At which pressure does the Drude plasma energy of NbN (NiAs type) come to 3.320 eV, within 0.010 eV? Calculations with PBE in VASP answer the question. Runs exist only at the following settings: 0, 5, 10, 15 and 20 GPa.

The search begins at 0 GPa, which gives 3.296 eV. A value that is too low at the outermost setting leaves only one direction open. The search therefore tries 10 GPa next and obtains 3.421 eV. The target lies between the results at 0 GPa and 10 GPa, so the next run goes to 5 GPa, between them. It gives 3.361 eV. The search ends without a match. The target of 3.320 eV lies between the results for the neighbouring settings 0 GPa and 5 GPa, yet both miss the tolerance. Of the two, 0 GPa comes closest with 3.296 eV. Linear interpolation puts the target at roughly 1.8 GPa.